# Searching films that contain tin for a chosen surface energy

We searched 12 films that contain tin for one with a surface energy of 0.42 J/m², within 0.03 J/m², computing the surface energy of each candidate in turn with MACE-MPA-0 in MACE 0.3.16. For each candidate the mean nearest-neighbour distance is already known from earlier calculations:

```
candidate          crystal structure    film  mean nearest-neighbour distance (Å)
NiCuAgSn(100)                 Pmn2_1   6.7 Å                                 2.67
Ag3Sn(100)                      Pmmn   4.9 Å                                 2.98
Ba2SnO4(001)                  I4/mmm  19.9 Å                                 2.28
MgAu2Sn2Pb(11-20)                R3m   4.6 Å                                 2.76
Ti2NiSn(100)                    Ama2   6.8 Å                                 2.60
Cu3Sn(0001)                 P6_3/mmc   6.4 Å                                 2.65
CoSn(10-10)                   P6/mmm   7.5 Å                                 2.54
Mg3Sn(0001)                 P6_3/mmc  10.3 Å                                 3.14
SiGeSn2O8(100)                  Cmm2   9.6 Å                                 1.87
Ba2Sn(010)                      Pnma   8.3 Å                                 3.44
MgSn(100)                       Pmmn   8.9 Å                                 2.97
CdSnO3(11-20)                    R3c   5.5 Å                                 2.08
```

For films that contain tin, earlier results show a lower surface energy mostly where the mean nearest-neighbour distance is larger, so this trend guides the search. For Ti2NiSn(100), the first candidate, the surface energy is 1.29 J/m². The value is above the target, and the next candidate therefore has a larger mean nearest-neighbour distance. For Ba2Sn(010), with 3.44 Å, the result is 0.41 J/m². That is close enough to the target, 0.42 J/m², and the search ends with this crystal after two runs.